**A beginner's guide to choosing among crystals that contain cadmium by Young's modulus**

The task is to pick, from 14 crystals that contain cadmium, the one whose Young's modulus is 54.32 GPa within 3.00 GPa. We work through the candidates one by one, using PBE in the unnamed code.

From earlier calculations, we already know the volume per atom of each candidate. They are listed here.

```json
[
  {"candidate": "CrAl3Cd2S8", "structure": "R-3m", "volume per atom (Å³)": 19.8},
  {"candidate": "Mg3Cd2O5", "structure": "Immm", "volume per atom (Å³)": 11.3},
  {"candidate": "MgZnCd2S2O2", "structure": "Amm2", "volume per atom (Å³)": 19.6},
  {"candidate": "ZnBe2Cd3Se5S", "structure": "P3m1", "volume per atom (Å³)": 23.7},
  {"candidate": "MgZn3Cd2O6", "structure": "C2", "volume per atom (Å³)": 13.7},
  {"candidate": "CdS", "structure": "wurtzite", "volume per atom (Å³)": 26.0},
  {"candidate": "ZnCd3Se4", "structure": "P-43m", "volume per atom (Å³)": 28.1},
  {"candidate": "Cd2SeS", "structure": "R-3m", "volume per atom (Å³)": 22.2},
  {"candidate": "Mg2ZnCdTe4", "structure": "Pm", "volume per atom (Å³)": 33.6},
  {"candidate": "CdHgS2", "structure": "P3m1", "volume per atom (Å³)": 26.5},
  {"candidate": "CdHgS2", "structure": "P-4m2", "volume per atom (Å³)": 26.4},
  {"candidate": "V2Cd2O7", "structure": "C2/m", "volume per atom (Å³)": 14.6},
  {"candidate": "Nb2ZnCdO7", "structure": "C2", "volume per atom (Å³)": 14.9},
  {"candidate": "CdO", "structure": "rock salt", "volume per atom (Å³)": 13.5}
]
```

Earlier results tell us something helpful about crystals that contain cadmium: those with a larger volume per atom mostly have a lower Young's modulus. We let this guide the search. We start with CdHgS2 (P-4m2). The calculation gives 44.93 GPa. To bring the value up toward the target, we try CdS, with a smaller volume per atom of 26.0 Å³. The result is 46.75 GPa. Too low. The next candidate should have a smaller volume per atom, so we take Cd2SeS, at 22.2 Å³, and get 78.36 GPa. We are above the target, so we go to ZnBe2Cd3Se5S, whose volume per atom of 23.7 Å³ is larger. This gives 55.28 GPa. This crystal matches the target closely enough, and the search is complete.